The task is to find, among 13 crystals of 5 elements, one with a maximum zone-centre phonon frequency without LO shift of 323.40 cm⁻¹ within 30.00 cm⁻¹. Candidates are calculated one after another using PBEsol in the unnamed plane-wave code.

Earlier calculations give the mean nearest-neighbour distance of each candidate, as listed in the table below.

```json
[
  {"candidate": "Cs2Ag2SiGeO6", "structure": "C2", "mean nearest-neighbour distance (Å)": 1.9579},
  {"candidate": "Li2ZnSiSe2S2", "structure": "C2", "mean nearest-neighbour distance (Å)": 2.2633},
  {"candidate": "Ba2SrCaAg4Bi4", "structure": "C2/m", "mean nearest-neighbour distance (Å)": 3.0251},
  {"candidate": "ZnCu2SnSe3S", "structure": "Cm", "mean nearest-neighbour distance (Å)": 2.3405},
  {"candidate": "CaCu2SnSe3S", "structure": "Cm", "mean nearest-neighbour distance (Å)": 2.4034},
  {"candidate": "CdCu2PbTeS3", "structure": "Cm", "mean nearest-neighbour distance (Å)": 2.3803},
  {"candidate": "CaCu2SiSeS3", "structure": "Cm", "mean nearest-neighbour distance (Å)": 2.2552},
  {"candidate": "MgCu2SiSe2S2", "structure": "Fmm2", "mean nearest-neighbour distance (Å)": 2.2573},
  {"candidate": "ZrHfGeSnO8", "structure": "I-4", "mean nearest-neighbour distance (Å)": 1.9270},
  {"candidate": "SrCaTiPbO6", "structure": "I-4", "mean nearest-neighbour distance (Å)": 2.0785},
  {"candidate": "Al2GaInBN5", "structure": "R3m", "mean nearest-neighbour distance (Å)": 1.8199},
  {"candidate": "SiGeSnCO8", "structure": "Imm2", "mean nearest-neighbour distance (Å)": 1.5779},
  {"candidate": "BaNb2Al2Pb3O12", "structure": "I4mm", "mean nearest-neighbour distance (Å)": 2.0899}
]
```

Among crystals of 5 elements, a larger mean nearest-neighbour distance has mostly gone with a lower maximum zone-centre phonon frequency without LO shift in earlier results. This helps us decide which candidate to try. Our first candidate, Li2ZnSiSe2S2, gives 507.90 cm⁻¹. To bring the value down, we pick a crystal with a larger mean nearest-neighbour distance: CdCu2PbTeS3, at 2.3803 Å. This gives 283.77 cm⁻¹. A straight line through the last two results puts the target at a mean nearest-neighbour distance of about 2.3596 Å. Of the remaining candidates, ZnCu2SnSe3S comes nearest (2.3405 Å), and it gives 304.60 cm⁻¹. This is the crystal we were looking for, so the search stops here.